Determination of the pressure at which MgGeAs2 (I-42d) attains a given lattice parameter c

At what pressure does the lattice parameter c of MgGeAs2 (I-42d) come to 11.04 Å? A result within 0.01 Å is accepted, and each run is made with Hartree-Fock in the unnamed plane-wave code. It is assumed that runs are possible at 0, 1.5, 3 and 4.5 GPa and at no other settings.

The search is begun at 1.5 GPa, where 11.20 Å is found. The next setting is fixed by the observation that pressure usually shortens the lattice parameters. As the present value is too high, the run is made at 4.5 GPa. It gives 11.04 Å. The value of 11.04 Å at 4.5 GPa is close enough to 11.04 Å, so no further runs are required.